### Search over the biaxial strain in the (001) plane for a target mean nearest-neighbour distance of Hf2SiSnO8 (I-4m2)

The aim is a mean nearest-neighbour distance of 1.846 Å for Hf2SiSnO8 (I-4m2), within 0.001 Å. The biaxial strain in the (001) plane required is searched for with PBEsol in Quantum ESPRESSO. Calculations are available for -1, 0, +1 and +2 % only.

A first run at 0 % gives 1.840 Å.

It is known that stretching a crystal usually moves its atoms apart. As the current value is too low, +2 % is run next and gives 1.849 Å.

A straight line through the last two runs reaches the target at about +1.3 %. The nearest available setting, +1 %, gives 1.845 Å.

This result lies within the tolerance, so no further runs are made.